### Search over biaxial strain in the (100) plane for a target mean nearest-neighbour distance in TiNbAl6 (C2/m)

This section follows a search for the biaxial strain in the (100) plane that brings the mean nearest-neighbour distance of TiNbAl6 (C2/m) to 2.60 Å, with a tolerance of 0.01 Å, based on PET-MAD-S 1.6 runs in UPET 0.3.1. Runs are available at -3.6, -2.4, -1.2 and 0 % and at no other settings, which means the setting in question can only be one of these.

Starting at 0 %, the calculation gives 2.70 Å. It is known that stretching a crystal usually moves its atoms apart. With the current value too high, this pointed the search toward -1.2 %, and the run there gave 2.67 Å. A linear estimate from the last two results places the target near -4.0 %. The closest setting available is -3.6 %, where the value is 2.60 Å. Since the value is within the tolerance, the search ends at this run, having used three runs in total.